## On the biaxial strain in the (0001) plane required for a given mean nearest-neighbour distance of SiGe5 (P-3m1)

At what biaxial strain in the (0001) plane does the mean nearest-neighbour distance of SiGe5 (P-3m1) reach 2.3941 Å, to within 0.0030 Å? This question is addressed here by calculations with Tersoff in LAMMPS. The set of settings at which calculations were possible is limited to -3, -2, -1 and 0 %.

The starting point is −3 %, for which the calculation returns 2.3857 Å.

At this stage the result is too low. It is known that stretching a crystal usually moves its atoms apart, and the search therefore moves to −1 %. This setting gives 2.4110 Å.

A straight line through the preceding two runs meets the target at approximately −2.3 %. Since −2 % is the nearest setting available, the calculation is made there, giving 2.3986 Å.

No setting satisfies the requirement. The target, 2.3941 Å, falls between the results obtained with the neighbouring settings −3 % and −2 %, and neither is within the tolerance. Setting −2 % comes nearest, with 2.3986 Å. Interpolating linearly between the two gives approximately −2.3 %.

For reference, the table below lists every run discussed so far, arranged in the order of execution.

```
strain (%)  mean nearest-neighbour distance (Å)
−3                                       2.3857
−1                                       2.4110
−2                                       2.3986
```